# Matching a target density of states near the Fermi level within crystals that contain niobium

Task: among 8 crystals that contain niobium, find one with a density of states near the Fermi level of 0.47 states/eV per atom, within 0.01 states/eV per atom. Method: optB88-vdW. Program: Quantum ESPRESSO 7.5. One candidate per run. The structures used here come from a relaxation with PBEsol. That step came first.

Known mean atomic mass of the candidates:

```
candidate  structure  mean atomic mass (u)
Hf2Nb2N3         R3m                  83.5
Nb4CN3          Imm2                  53.2
Ta2Nb2VN5       C2/m                  66.9
NbW             Cmme                 138.4
Ti3NbSi4        Pmmm                  43.6
NbMo            Cmme                  94.4
NbRe            Cmme                 139.6
Nb2Mo3N5       P-6m2                  54.4
```

Earlier results for crystals that contain niobium show a trend. Those with a higher mean atomic mass mostly have a higher density of states near the Fermi level. This guides the choice of candidates.

Nb2Mo3N5 is calculated first. The density of states near the Fermi level is 0.40 states/eV per atom.

Below the target. Next candidate: Hf2Nb2N3, with a higher mean atomic mass of 83.5 u. Result: 0.54 states/eV per atom.

A straight line through the last two results puts the target at a mean atomic mass of about 68.9 u. Closest among those left is Ta2Nb2VN5 (66.9 u), which gives 0.47 states/eV per atom.

It meets the target of 0.47 states/eV per atom within the tolerance. The search stops after three runs.